### Finding the biaxial strain in the (001) plane that gives Si2GeN4 (Pm) a set band gap

We calculate the band gap of Si2GeN4 (Pm) with PBE in CP2K at several values of the biaxial strain in the (001) plane until it equals 3.611 eV within 0.020 eV. Only the settings -0.8, 0, +0.8 and +1.6 % are available for runs.

Start at 0 %, which gives 3.716 eV. The value exceeds the target. A second run at -0.8 %, to find the direction, gives 3.812 eV. Drawing a straight line through the last two results gives roughly +0.88 %. The closest setting, +0.8 %, yields 3.600 eV. This is within the tolerance of the target, so the search ends.